### Which of the crystals that contain silver has the wanted minimum direct gap

Using LAK in VASP, we calculate the minimum direct gap of 9 crystals that contain silver one at a time until one reaches 3.1 eV, within 0.1 eV. The geometries were taken from an earlier relaxation with r2SCAN, a method different from the one used here. The following list gives the known mean atomic mass for all candidates.

```
candidate,structure,mean atomic mass (u)
InTlAg2S4,I-4,82.9
Ag2O,Pn-3m,77.2
Li3AgSe2,R-3m,47.8
TlAgSe,Pnma,130.4
AlAg2BS4,I-4,47.7
K2AgSbBr6,Fm-3m,78.7
SrAgSCl,P4/nmm,65.8
AgC2N3,Cmcm,29.0
CuAgS,Cmcm,67.8
```

To decide which candidate to try, we rely on earlier results for crystals that contain silver, in which those with a higher mean atomic mass mostly have a smaller minimum direct gap.

The first candidate is AgC2N3, whose minimum direct gap comes out at 3.7 eV. The result is too high, so we pick AlAg2BS4, which has a higher mean atomic mass of 47.7 u. Its calculation gives 3.1 eV. With 3.1 eV, AlAg2BS4 meets the target of 3.1 eV, and the search ends after two runs.